# On finding a specified substitution energy among silver-doped crystals

Among 12 silver-doped crystals, we seek a crystal whose substitution energy equals 3.888 eV to within 0.400 eV. Candidates are calculated one after the other with PBEsol, using the unnamed code.

From earlier calculations, the distance to the site's neighbours of the candidates is as follows.

```
candidate  crystal structure                      defect  mean distance to neighbours (Å)
ZnTe                wurtzite  Ag-doped, cell of 36 atoms                            2.700
Mg2Si           antifluorite  Ag-doped, cell of 48 atoms                            2.747
In2CuAu3                P4mm  Ag-doped, cell of 24 atoms                            2.849
VPt3              Cu3Au type  Ag-doped, cell of 32 atoms                            2.759
TiZnO3                   R-3  Ag-doped, cell of 40 atoms                            2.223
TiPtSi2                   Pm  Ag-doped, cell of 32 atoms                            2.725
AlPt3                 P4/mbm  Ag-doped, cell of 32 atoms                            2.826
BaTiO3                  Amm2  Ag-doped, cell of 40 atoms                            2.086
LaAlO3                  R-3c  Ag-doped, cell of 40 atoms                            2.088
MgSe             zinc blende  Ag-doped, cell of 54 atoms                            2.597
BiFeO3                   R3c  Ag-doped, cell of 30 atoms                            2.495
HfPbO3                   R3c  Ag-doped, cell of 30 atoms                            2.623
```

Among silver-doped crystals, a larger distance to the site's neighbours has mostly gone with a lower substitution energy in earlier results, and the choice is made accordingly. For Ag-doped HfPbO3, the first candidate, the calculation gives 3.307 eV. Since the value is too low, the search moves to a smaller distance to the site's neighbours and takes Ag-doped BiFeO3 (2.495 Å), which yields 2.848 eV. Contrary to expectation, the calculation for Ag-doped BiFeO3 moves the result away from the target. The distance to the site's neighbours is therefore not decisive by itself. The search is continued. Since the value is too low, the search moves to a smaller distance to the site's neighbours and takes Ag-doped TiZnO3 (2.223 Å), which yields 3.713 eV. With this result the search among the crystals is complete, after three runs.